The question here is at which thickness of a film with (110) faces the density of states near the Fermi level of Ti2ZnSn (Pmmm) reaches 1.06 states/eV per atom, within 0.01 states/eV per atom, and calculations with PBEsol in VASP are used to answer it. It should be kept in mind that the available settings are restricted to 4.7, 7.1, 9.5 and 11.8 Å, and no calculation can be performed between or beyond them.

At 9.5 Å, the starting point, the result is 1.09 states/eV per atom.

This is too high, and since a single run does not show which way to go, a second run is made at 7.1 Å. It gives 1.27 states/eV per atom.

The last step went the wrong way, so the next run is made on the other side, at 11.8 Å. It gives 1.06 states/eV per atom.

The value is within the tolerance, so the search stops at this point.